**Reaching a chosen minimum direct gap in Mg2ZnO3 (P-3m1) by adjusting biaxial strain in the (0001) plane**

Our aim is to tune the biaxial strain in the (0001) plane until the minimum direct gap of Mg2ZnO3 (P-3m1) equals 3.55 eV within 0.01 eV, with every step computed using WC in FLEUR. Before these calculations, the crystal structures had been relaxed with a different method, namely LDA. The settings available for the runs are limited to -2, -1, 0, +1 and +2 %.

The first run, at 0 %, gives 3.42 eV. So far the value is below the target. To learn which way to go, we make a second run at -2 %, and it returns 3.55 eV. This lies within the tolerance of the target, so the search ends here.